For GaS (single layer), the question is which strain along the line at right angles to a shortest lattice vector under uniaxial stress brings the minimum direct gap to 1.880 eV within 0.030 eV. Calculations with PBE in GPAW were used to find out. It should be said that runs could only be carried out at 0, +1.5, +3 and +6 %, and no intermediate settings were considered.

The search began with a run at 0 %, giving 2.452 eV.
The first run used the setting at one end of the available range, and the value it gave was too high. This meant that only the settings on one side of it were left to try, so the next run used +1.5 %, which gave 2.312 eV.
A straight line through the last two runs reaches the target at about +6.1 %. The nearest available setting is +6 %, which gives 1.866 eV.
This lies close enough to the target of 1.880 eV, and the search was therefore stopped after three runs.

The following table brings together all of the runs, listed in the order they were completed.

| strain (%) | minimum direct gap (eV) |
|---|---|
| 0 | 2.452 |
| 1.5 | 2.312 |
| 6 | 1.866 |